Determination of the pressure at which Ti4AlCoN2 (P-6m2) attains a prescribed lattice parameter c

It is asked at which pressure the lattice parameter c of Ti4AlCoN2 (P-6m2) reaches 12.94 Å, within 0.01 Å. The question is answered by calculations with PET-OMAD-S in UPET 0.3.1. The settings open to calculation are restricted to 0, 1.5, 3 and 4.5 GPa.

The starting point is 0 GPa, for which 13.01 Å is found.

The value obtained so far is too high. Since pressure usually shortens the lattice parameters, the next run is made at 3 GPa, which gives 12.94 Å.

With 12.94 Å at 3 GPa, the target is met, and no further runs are needed.